The question is which of 9 films that contain antimony has an ionisation energy of 4.727 eV, within 0.080 eV. Candidates were calculated one after another with PBE using VASP. For each candidate, the mean nearest-neighbour distance is known from previous calculations and is shown in the table below.

```
candidate           crystal structure                   film  mean nearest-neighbour distance (Å)
Ga2SbP(110)                    Pmn2_1                 10.7 Å                               2.4326
Al2Ga2SbP2N(11-20)                  –  8 Å, N at the surface                               2.1667
GaBSb2(11-20)                     R3m                  4.0 Å                               2.3283
Al2GaIn2Sb5(11-20)                R3m                  9.0 Å                               2.7361
BaCdSbF(100)                   P4/nmm                  7.0 Å                               2.7149
Al2SbP(010)                        Cm                 10.4 Å                               2.4407
Ba2AgSb(110)                  Heusler                 14.8 Å                               3.5513
AlInSbAs(11-20)                   R3m                  4.4 Å                               2.5568
Ga3SbAsP(11-20)                  P3m1                  8.2 Å                               2.4542
```

In the search, use was made of the tendency, seen in earlier results for films that contain antimony, of a larger mean nearest-neighbour distance to go mostly with a lower ionisation energy. For Ga2SbP(110), the first candidate, the calculation gave 4.823 eV. A crystal with a larger mean nearest-neighbour distance was needed after this high value, and Al2SbP(010), at 2.4407 Å, was calculated, giving 5.199 eV. Contrary to expectation, the result for Al2SbP(010) lies further from the target, so the mean nearest-neighbour distance alone is not decisive. Further candidates were then calculated. As the value exceeded the target, Al2GaIn2Sb5(11-20), whose mean nearest-neighbour distance is larger at 2.7361 Å, was calculated next and gave 4.693 eV. The result matches the target of 4.727 eV, and the search among the crystals was ended.